Here the aim is to find, among 13 crystals of four elements, one with a maximum zone-centre phonon frequency without LO shift of 748 cm⁻¹, within 30 cm⁻¹. The calculations use PBE in VASP 6.6.1 and cover one candidate at a time. The following table collects known values. It lists the volume per atom of each candidate, as found in earlier calculations.

```
candidate    structure  volume per atom (Å³)
GaBSbP             R3m                 19.68
CsAu3SbCl         P3m1                 35.73
Ca2ScTaO6         Pmm2                 13.54
NaLaSn2O6       P4/mmm                 13.65
KIn2SbC           P4mm                 29.26
Zn3Si2GeN6        P31m                 11.16
ZrTiPd2Sn2       P-4m2                 20.90
Al2GaInO6        P-6m2                 11.23
ScAl2InO6        P-3m1                 10.94
Al2InSb2As          Cm                 29.69
Ba2ZnHgO4       P4/mmm                 19.34
LuScAl2O6        I-42m                  9.79
Zn3HgTe2Se2       P3m1                 28.26
```

Earlier work on crystals of four elements gives a rule. A larger volume per atom mostly means a lower maximum zone-centre phonon frequency without LO shift. The search follows this rule. The search begins with GaBSbP, which gives 672 cm⁻¹. This is too low. So the next candidate should have a smaller volume per atom. It is Ba2ZnHgO4, with a volume per atom of 19.34 Å³. It gives 586 cm⁻¹. The result for Ba2ZnHgO4 moved away from the target. This goes against the rule of thumb. So the volume per atom is not all that counts. The search goes on. Since the result lies below the target, the next candidate should have a smaller volume per atom. The crystal Ca2ScTaO6, with 13.54 Å³, gives 787 cm⁻¹. A straight line through the last two results puts the target at a volume per atom of about 14.67 Å³. Of the candidates left, NaLaSn2O6 comes nearest, at 13.65 Å³. It gives 733 cm⁻¹. That matches the target. No further crystal needs to be checked.